The goal is the strain along [1-100] under uniaxial stress at which Ga3InSe2S2 (P3m1) has a uniaxial stress of 1.1 GPa, to within 0.2 GPa. Runs use MACE-MPA-0+D3(BJ) in MACE. Runs are only possible at the settings -3, -1.5, +1.5 and +3 %.

Starting at -3 %, the result is -2.4 GPa. So far the result is too low. It is known that more stretching needs more tensile stress, so +1.5 % is the next setting to try. It gives 1.1 GPa. This matches the target of 1.1 GPa within tolerance. The search stops after two runs.